I look for a substitution energy of 0.627 eV, within 0.100 eV, among 9 selenium-doped crystals that contain bromine. The calculations are done with PET-OMat-S in UPET 0.3.1, one crystal at a time.

The table below lists the distance to the site's neighbours of every candidate, taken from earlier calculations.

| candidate | crystal structure | defect | mean distance to neighbours (Å) |
|---|---|---|---|
| Li4BrCl3 | Cmmm | Se-doped, cell of 32 atoms | 2.567 |
| CsBr | I4/mmm | Se-doped, −1.5% biaxial strain in the (001) plane, cell of 32 atoms | 3.588 |
| LiBrO4 | – | Se-doped, sheet, cell of 24 atoms | 1.674 |
| MoAsBr | – | Se-doped, sheet, cell of 36 atoms | 2.512 |
| AuBr | Fddd | Se-doped, +2% biaxial strain in the (110) plane, cell of 32 atoms | 2.372 |
| Ge2PBr | – | Se-doped, sheet, cell of 32 atoms | 2.472 |
| RbSn2AsBr2 | P-6m2 | Se-doped, cell of 24 atoms | 3.286 |
| YBe2BrN2 | P-6m2 | Se-doped, cell of 24 atoms | 2.255 |
| Li2BrCl | Imma | Se-doped, cell of 32 atoms | 2.609 |

Among selenium-doped crystals that contain bromine, a larger distance to the site's neighbours has mostly gone with a higher substitution energy in earlier results, so I let that steer the search.

The first candidate is Se-doped LiBrO4. It gives -2.885 eV.

The value falls short, so I look for a larger distance to the site's neighbours and pick Se-doped Li2BrCl, at 2.609 Å. Its result is 2.342 eV.

A straight line through the last two results puts the target at a distance to the site's neighbours of about 2.302 Å. Of the crystals left, Se-doped YBe2BrN2 comes nearest, at 2.255 Å, and it gives 0.716 eV.

This is close enough to the target of 0.627 eV, so I stop here with this crystal after three runs.